A search was made for the biaxial strain in the (10-10) plane that brought the volume per atom of LuAl2GaO6 (R3) to 10.153 Å³, within 0.030 Å³, using calculations with PBE in VASP. Only the settings -1.2, 0, +1.2 and +2.4 % were accessible to the calculations.

A first calculation was carried out at 0 % and gave 10.207 Å³. The current value was too high, and because stretching a crystal usually gives it more volume, the search turned to the side this implied. At -1.2 % the result was 10.055 Å³. The search therefore found no suitable setting. Of the two neighbouring settings -1.2 % and 0 %, whose results lay on either side of the target of 10.153 Å³, 0 % was closer, with 10.207 Å³. Linear interpolation gave an estimate of about -0.4 %.